The task is to find the biaxial strain in the (001) plane at which ZrHf3O8 (I-42m) has a birefringence of -0.1389, to within 0.0050. The calculations use PBEsol in the unnamed plane-wave code. The runs were limited to -2, -1, 0, +1 and +2 %, and any answer has to be chosen from among these settings.

We begin at 0 %, where the calculation gives -0.1159. The value is above the target. One run alone does not show the direction, so we try +1 % next and obtain -0.1390. This is within the tolerance, so the search ends here.